## Finding the biaxial strain in the (010) plane at which CoNiSi4 (C2/m) reaches a wanted volume per atom

Using UPET with PET-OMAD-S, we search for the biaxial strain in the (010) plane at which the volume per atom of CoNiSi4 (C2/m) equals 12.42 Å³, allowing 0.03 Å³. Runs can be performed at -4.5, -3, -1.5 and 0 %, but not at any intermediate setting.

The first calculation, at 0 %, yields 12.66 Å³.

The value we have is too high, and stretching a crystal usually gives it more volume. This places the next run at -3 %, which returns 12.19 Å³.

A straight line through the last two runs reaches the target at about -1.5 %. The nearest available setting, -1.5 %, gives 12.43 Å³.

This lies within the tolerance, which completes the search.